## Maximum gap near the Fermi level among bromine-doped crystals

The candidates are 14 bromine-doped crystals. The goal is a maximum gap near the Fermi level of 0.50 eV, within 0.10 eV. We calculate the maximum gap near the Fermi level of one candidate after another, with r2SCAN in the unnamed plane-wave code. The table below gives the distance to the site's neighbours for each candidate. The values come from earlier calculations.

| candidate | crystal structure | defect | mean distance to neighbours (Å) |
|---|---|---|---|
| Lu2TaNbO8 | P2 | Br-doped, cell of 24 atoms | 2.57 |
| MoS2 | – | Br-doped, sheet, cell of 36 atoms | 2.63 |
| ZnInAsTe | R3m | Br-doped, cell of 28 atoms | 2.85 |
| Sc2S3 | Fddd | Br-doped, cell of 40 atoms | 2.81 |
| ZnS | zinc blende | Br-doped, cell of 32 atoms | 2.67 |
| GaCuTeSe | I2_12_12_1 | Br-doped, cell of 32 atoms | 2.72 |
| Cd8Se3S5 | P3m1 | Br-doped, cell of 48 atoms | 2.89 |
| LiNbO2 | P6_3/mmc | Br-doped, cell of 32 atoms | 2.99 |
| MgCdSeS | Pmm2 | Br-doped, cell of 32 atoms | 2.83 |
| Na3ClO | Pm-3m | Br-doped, cell of 40 atoms | 3.19 |
| InAgS2 | Pna2_1 | Br-doped, cell of 32 atoms | 2.90 |
| Cd3SeS2 | Imm2 | Br-doped, cell of 30 atoms | 2.90 |
| Cd5Te2SeS2 | R3m | Br-doped, cell of 30 atoms | 2.92 |
| In2Si2O7 | C2/m | Br-doped, cell of 44 atoms | 2.25 |

We choose by distance to the site's neighbours. For bromine-doped crystals, a larger distance to the site's neighbours has mostly gone with a smaller maximum gap near the Fermi level.

The first candidate is Br-doped InAgS2. Its maximum gap near the Fermi level comes out as 0.86 eV. Above the target. The next candidate, Br-doped LiNbO2, has a larger distance to the site's neighbours of 2.99 Å. It gives 0.59 eV. This meets the target. Br-doped LiNbO2 has 0.59 eV.